A maximum zone-centre phonon frequency without LO shift of 380.89 cm⁻¹, within 20.00 cm⁻¹, is the target of this search among 13 crystals that contain arsenic. For each candidate, the maximum zone-centre phonon frequency without LO shift is obtained from a separate PBEsol calculation in the unnamed code.

Earlier calculations provide the volume per atom for each candidate. These values are collected below.

| candidate | structure | volume per atom (Å³) |
|---|---|---|
| SiPbAs2 | I-42d | 24.2 |
| In6As5N | P31m | 25.5 |
| La3PbAs3S | P-6m2 | 32.6 |
| RbKAs2F12 | P-1 | 15.2 |
| KNa2AsO4 | I-42m | 15.0 |
| In5As4P | Imm2 | 27.6 |
| ScPd7As2 | I4/mmm | 15.9 |
| Sr2Ca2As2O | Imm2 | 24.5 |
| GaIn5SbAs5 | P3m1 | 28.3 |
| AlB5As2P4 | P3m1 | 13.5 |
| Ag3AsO4 | R3c | 14.2 |
| Cd2Si2AsP3 | C2 | 21.5 |
| NbAsS4 | I-4 | 25.8 |

Earlier results for crystals that contain arsenic show that those with a larger volume per atom mostly have a lower maximum zone-centre phonon frequency without LO shift. This is used to guide the choice of candidates. The first candidate is KNa2AsO4, for which a maximum zone-centre phonon frequency without LO shift of 770.39 cm⁻¹ is obtained. The last result exceeds the target. A candidate with a larger volume per atom is therefore calculated: NbAsS4 (25.8 Å³), which yields 390.74 cm⁻¹. This is within the tolerance around the target of 380.89 cm⁻¹, so this crystal is the one sought. The search is ended after two runs.